Which of 12 crystals of space group P4/mmm that contain palladium has a formation energy of −0.331 eV/atom, within 0.020 eV/atom? We calculate the formation energy with PBEsol in GPAW 26.7.0, one candidate at a time. The starting point is the volume per atom of each candidate, which earlier calculations supply as follows.

| candidate | volume per atom (Å³) |
|---|---|
| Fe3Co2Pd | 11.830 |
| MnFeNi5Pd | 11.387 |
| Y2InPdSi4 | 18.087 |
| CoPdSi4 | 14.062 |
| Mn2ZnPd | 13.696 |
| FeNi5PdRe | 11.625 |
| FeCoNi5Pd | 11.175 |
| Mg2ZnPd | 16.300 |
| CoPdSn4 | 20.571 |
| TaPd | 15.792 |
| MgPd5P | 14.835 |
| FeNi2Pd | 11.857 |

The choice of the next candidate follows a trend seen in earlier results for crystals of space group P4/mmm that contain palladium: a larger volume per atom mostly comes with a lower formation energy. For FeCoNi5Pd, our first candidate, the calculation yields 0.000 eV/atom. Too high a value calls for a larger volume per atom. With 15.792 Å³, TaPd fits, and its calculation yields −0.320 eV/atom. This crystal matches the target −0.331 eV/atom and ends the search after two runs.